So here's the problem: of 11 crystals that contain sulfur, which one has a density of 5.56 g/cm³, to within 0.20 g/cm³? We'll compute the density one candidate at a time, with LDA in SIESTA. The table gives the mean atomic mass for each candidate, which we have already.

| candidate | mean atomic mass (u) |
|---|---|
| Zn2Cd4SeS5 (P3m1) | 68.31 |
| TaW3S8 (Cm) | 82.41 |
| Mo2Te2SeS (P3m1) | 93.02 |
| In2S3 (R-3m) | 65.16 |
| AlGaS3 (R32) | 38.58 |
| ZnCd2SeS2 (P3m1) | 72.22 |
| Na3LiZn2S4 (Imm2) | 33.49 |
| ZnS (P6_3/mmc) | 48.72 |
| PtSnTe2S2 (P2/m) | 105.52 |
| BiSbS3 (C2/m) | 85.38 |
| Hg6Se5S (P3m1) | 135.87 |

For crystals that contain sulfur, the mean atomic mass and the density have mostly risen together in earlier results: a higher mean atomic mass, a higher density. That tells us where to look next. First we calculate AlGaS3. The result is 3.69 g/cm³. Since that's too low, we look for a higher mean atomic mass. For Zn2Cd4SeS5 the mean atomic mass is 68.31 u, and the result is 4.97 g/cm³. Fitting a straight line through the last two results gives a mean atomic mass near 82.01 u. We pick TaW3S8, at 82.41 u, the nearest one left, and get 8.09 g/cm³. Using a straight line through the two latest results, we'd want a mean atomic mass of about 70.98 u. Among those left, ZnCd2SeS2 is nearest at 72.22 u, and its result is 5.13 g/cm³. We've now done four runs, and it's worth stepping back. The pattern in the results, together with the search rule, points to a mean atomic mass between 72.22 u and 82.41 u. When we check the candidates we haven't run yet, none of them has a value there. So we stop here without a match, and the closest result remains 5.13 g/cm³ for ZnCd2SeS2.